**Screening crystals of three elements for a set value of volume per atom**

This search runs through 8 crystals of three elements to find a volume per atom of 30.044 Å³, allowing 0.600 Å³. Calculations with PBE+D3(BJ) in VASP are done for one crystal at a time. The table gives the known mean atomic mass for every candidate.

| candidate | mean atomic mass (u) |
|---|---|
| Mg10AlBi (C2) | 39.92 |
| W3MoS8 (R3m) | 75.33 |
| HgSnSe2 (Cm) | 119.31 |
| TaFeS4 (P-6m2) | 60.84 |
| Ca4BiI5 (I4/mmm) | 100.38 |
| ZnCdTe2 (P-4m2) | 108.25 |
| LaCeTe6 (Amm2) | 130.58 |
| MgTeO (R3) | 55.97 |

The choice is guided by earlier results for crystals of three elements. In these, a higher mean atomic mass mostly accompanies a larger volume per atom.

HgSnSe2 is calculated first and gives a volume per atom of 26.302 Å³. To raise the value, a candidate with a higher mean atomic mass is taken: LaCeTe6, at 130.58 u. The result is 30.442 Å³. This is the crystal sought. The search ends after two runs.